## Finding the pressure that gives InAgO2 (R-3m) the wanted volume per atom

We want the pressure that brings the volume per atom of InAgO2 (R-3m) to 14.08 Å³, allowing 0.08 Å³ either way. Calculations with SCAN in VASP settle this. The settings we can compute are limited to 0, 4, 8 and 16 GPa.

To begin with, we calculate at 0 GPa and get 14.70 Å³. So far the result is too high. We know that pressure lowers the volume per atom, and that points the search toward 8 GPa. The run with 8 GPa gave 13.88 Å³. With the target between the values at 0 GPa and 8 GPa, a run at 4 GPa, which sits between them, is the obvious next step. It gives 14.26 Å³. The search ends without a match. Results for 4 GPa and 8 GPa, two neighbouring settings, fall on either side of 14.08 Å³, and neither is close enough. The nearest is 4 GPa, which gave 14.26 Å³. Interpolating linearly between them gives about 5.9 GPa for the target.